Among 14 crystals of three elements, a crystal with a band gap of 0.463 eV, within 0.100 eV, is sought. Each band gap comes from a revPBE calculation in GPAW, done one candidate after another. Structures used here come from an earlier relaxation with PBE. The mean atomic mass of each candidate is already known and is listed below.

| candidate | structure | mean atomic mass (u) |
|---|---|---|
| Tl2BrCl | P4/mmm | 131.03 |
| CuAg5Sn2 | Pmm2 | 105.04 |
| AlInAs2 | R3m | 72.91 |
| GaPSe4 | I-4 | 69.43 |
| Pd2SiGe | Pmn2_1 | 78.39 |
| HfTiO4 | P2/c | 48.39 |
| AlGa3O6 | R3 | 33.21 |
| FeRh2Sb | I4/mmm | 95.86 |
| HfNiGe2 | Pmmn | 95.61 |
| MgSiO3 | Ibam | 20.08 |
| HgPtPb4 | I422 | 204.08 |
| MnAl2Co | P4/mmm | 41.96 |
| CaTiO3 | cubic perovskite | 27.19 |
| YAlN2 | I4_1/amd | 35.98 |

Guiding the choice here is a trend from earlier results for crystals of three elements, in which a higher mean atomic mass mostly comes with a smaller band gap.

FeRh2Sb is the first candidate. Its band gap is 0.000 eV. Too low. Next comes Pd2SiGe, whose mean atomic mass is lower at 78.39 u, and it gives 0.000 eV. Since the result is too low, GaPSe4 is chosen for its lower mean atomic mass (69.43 u). It gives 1.523 eV. AlInAs2 follows, as its mean atomic mass of 72.91 u is higher and the last result was too high. The result is 0.446 eV. With the target of 0.463 eV met within the tolerance, this crystal is the one that was looked for.